We are looking among 11 point defects in crystals that contain sulfur for one with a maximum gap near the Fermi level of 1.2 eV, give or take 0.1 eV. Each candidate is calculated separately with r2SCAN in VASP. We already have the change in volume per atom for all candidates from earlier calculations. Here they are.

```
candidate   crystal structure                      defect  change in volume (%)
AuPS4                     I-4  Hg-doped, cell of 24 atoms                 3.126
Zn3CdHgS5                 R3m                    11.1% Ga                 1.728
ZnS                    P6_3mc                    6.25% Sb                 3.196
Cd3HgSeS3                 R3m  Ga-doped, cell of 32 atoms                -0.587
PbS                 rock salt  Mn-doped, cell of 32 atoms                -1.616
ZnHgS2                    R3m  Sb-doped, cell of 28 atoms                 3.186
TlBS3                  P2_1/c                    12.5% Si                 0.450
SnPb4S5                  Immm                      25% Li                -8.023
Hf2Sn2TeS7                 Cm  Zr-doped, cell of 24 atoms                 0.340
CdHgS2                  P-4m2  Au-doped, cell of 32 atoms                -0.897
Cd4Hg2Se5S               P3m1  Te-doped, cell of 36 atoms                 1.074
```

Earlier results for point defects in crystals that contain sulfur show that those with a larger change in volume per atom mostly have a larger maximum gap near the Fermi level. We use this to choose the next candidate.

First up is SnPb4S5 with 25% Li, which gives 0.4 eV. Too low, which points to a larger change in volume per atom. Ga-doped Cd3HgSeS3, at -0.587 %, gives 0.6 eV. Below the target, so a larger change in volume per atom is next: ZnS with 6.25% Sb with 3.196 %. Result: 1.2 eV. So this crystal is the one we were looking for.